The strain along [0001] under uniaxial stress at which ScAl2N3 (P3m1) has the wanted volume per atom

The question is which strain along [0001] under uniaxial stress gives ScAl2N3 (P3m1) a volume per atom of 12.02 Å³, to within 0.01 Å³. I answered it with PBE calculations in CP2K 2026.2. Runs are only available at 0, +1, +2 and +3 %.

First run at +3 %, result 12.18 Å³. So far the result is too high. Because stretching a crystal usually gives it more volume, the setting moves to +2 %, which gives 12.10 Å³. A linear estimate from the last two runs points to about +1.0 %, so I ran the nearest setting, +1 %: 12.02 Å³. That meets the target of 12.02 Å³ within the tolerance, so no further runs are needed.